## Ge3N4 (P6_3/m): reaching a set band gap by adjusting strain along [0001] under uniaxial stress

For Ge3N4 (P6_3/m), I want to know at which strain along [0001] under uniaxial stress the band gap equals 3.12 eV to within 0.01 eV. I run GPAW 26.7.0 with HSE06@PBE at a series of settings to find out. For the structures I used geometries previously relaxed with PBE. For this question I am limited to the settings -2, -1, 0, +1 and +2 %, and I cannot place runs between them.

I started at 0 %, which gives 3.30 eV.

This is too high. One run does not tell me which direction to go, so I made a second run at +2 %, which gives 3.12 eV. Since this is within the tolerance, no further runs were needed.